# Searching crystals that contain gallium for a target band gap

I ask which of 13 crystals that contain gallium has a band gap of 0.79 eV, within 0.10 eV, and calculate the band gap one candidate at a time with MS2 in GPAW. The geometries come from an earlier relaxation with PBEsol, not from the method used for the properties.

I use the known mean atomic mass of the candidates, given below, to guide the search.

\begin{tabular}{lrr}
\hline
candidate & structure & mean atomic mass (u) \\
\hline
GaCuF4 & Cmmm & 34.88 \\
GaAlP2 & R3m & 39.66 \\
GaInSbAs & P3m1 & 95.31 \\
Ga2O3 & C2/m & 37.49 \\
Ga3AsP2 & P3m1 & 57.67 \\
Ga3In3Sb2As4 & Pm & 91.40 \\
AlGa2P3 & Imm2 & 43.23 \\
AlGa2As3 & Cm & 65.20 \\
GaIn2SbAs2 & P3m1 & 95.16 \\
AlGaB2N4 & P1 & 21.79 \\
Ga2CoO4 & spinel & 37.48 \\
Ga3AsP2 & I-4m2 & 57.67 \\
Li3Al2GaO6 & C2/m & 20.04 \\
\hline
\end{tabular}

For crystals that contain gallium, earlier results indicate that the band gap is mostly smaller where the mean atomic mass is higher. This guides my choice. I begin with Ga2O3 and find a band gap of 2.49 eV. The value lies above the target, so I select AlGa2As3, with a higher mean atomic mass of 65.20 u. I find 1.24 eV. Too high. A crystal with a higher mean atomic mass comes next, namely Ga3In3Sb2As4 at 91.40 u, which gives 0.00 eV. I stopped the search once no untried candidate remained with mean atomic mass between 65.20 u and 91.40 u, the range implied by my results and by the search rule. In total I made three runs. The closest I came was AlGa2As3's 1.24 eV.